Finding a suitable volume per atom among crystals of space group Pm that contain phosphorus

Among 14 crystals of space group Pm that contain phosphorus, we look for one with a volume per atom of 27.18 Å³, within 0.30 Å³. The volume per atom is calculated with PET-OMAD-S+D3(BJ) using UPET, for one candidate after another. The table below gives the known mean atomic mass of each candidate.

```
candidate     mean atomic mass (u)
Al3GaSbAs2P                  56.66
Al4AsP3                      34.47
Al2GaInAs3P                  61.78
Al2In2SbAs2P                 73.27
Al3GaAs2P2                   45.31
AlInBiP                      95.44
AlInAsP                      61.92
In6SbAs4P                    95.11
Ga4As3P                      66.83
AlInSbP                      73.63
AlGa2In3P6                   58.06
Ga4In4AsP7                   64.37
Ga4In4As7P                   80.85
ScNbP2Br2                    59.94
```

For crystals of space group Pm that contain phosphorus, a higher mean atomic mass has mostly gone together with a larger volume per atom in earlier results. We use this to decide which candidate to try.

The first candidate is Al4AsP3, with a volume per atom of 20.49 Å³.

Below the target: a higher mean atomic mass is needed, and Ga4In4As7P, at 80.85 u, gives 24.20 Å³.

As the value falls short of the target, a crystal with a higher mean atomic mass is chosen next. This is AlInBiP, at 95.44 u, and the result is 27.23 Å³.

That is close enough to 27.18 Å³, and the search ends with this crystal.